Among 13 crystals of space group Cm, one with a band gap of 0.527 eV, within 0.100 eV, is sought. Calculations use HSE06 in VASP, one candidate per run. Structural relaxation was done separately, with r2SCAN, prior to these calculations. The table below gives the mean atomic mass of every candidate, which is known beforehand.

| candidate | mean atomic mass (u) |
|---|---|
| GaInN2 | 53.1 |
| Cu2HgGeTe3S | 101.9 |
| TaNb2VO10 | 41.3 |
| GeBi2Te2S2 | 115.7 |
| AlGaIn2P4 | 56.3 |
| CuAg2Se2C3SN3 | 45.6 |
| TaNbAsP | 94.9 |
| Ga4SbAs3 | 78.2 |
| La4C4S3O | 59.7 |
| Ge3C5 | 34.7 |
| CuAgGeS3 | 56.7 |
| Sc2Ge2Te4Se | 91.6 |
| Mg2ZnHgTe3S | 91.2 |

Within crystals of space group Cm, earlier results link a higher mean atomic mass to a smaller band gap in most cases. The selection relies on this. Starting with GaInN2, the calculated band gap is 1.565 eV. The last value is too high. Moving to a higher mean atomic mass, the next candidate is Ga4SbAs3, with 78.2 u. It gives 0.871 eV. Joining the last two results by a straight line gives a mean atomic mass of roughly 90.6 u for the target. The closest candidate left is Mg2ZnHgTe3S, with 91.2 u. It gives 1.863 eV. Against the rule of thumb, Mg2ZnHgTe3S moved the result away from the target. The mean atomic mass does not determine the outcome alone. The search goes on. Since the value exceeds the target, GeBi2Te2S2 is chosen next for its higher mean atomic mass of 115.7 u. Result: 0.492 eV. This crystal satisfies the requirement, so no further candidates are checked. Total: four runs.